The task is to pick out, from 11 crystals of space group Imm2, one that has an effective electron mass of 0.09 mₑ within 0.02 mₑ. We calculate the effective electron mass for a single candidate at a time with PBEsol, run in SIESTA. Before we start, it helps to look at what earlier calculations tell us. The following table gives the minimum direct gap for each candidate.

```
candidate    minimum direct gap (eV)
YScInN3                        1.437
AlGaTlP3                       0.971
BaSrHf2O6                      3.837
Mg2HgTe2Se                     1.159
Al2InSbAs2                     0.485
Al3SbAs2                       1.060
Ga2In3As2P3                    0.408
Mg3ZnO4                        2.726
Be4CdTe4S                      2.611
Mg2Sn3O5                       1.785
Zn4CdSe4S                      1.293
```

Earlier results for crystals of space group Imm2 show that those with a larger minimum direct gap mostly have a larger effective electron mass as well, and we can use this to guide our choice. To get started, we calculate Be4CdTe4S and obtain 0.35 mₑ. To bring the value down toward the target, we pick a crystal with a smaller minimum direct gap, namely Zn4CdSe4S with 1.293 eV. It yields 0.10 mₑ. That is close enough to 0.09 mₑ, which makes this crystal the one we wanted. We needed two runs to find it.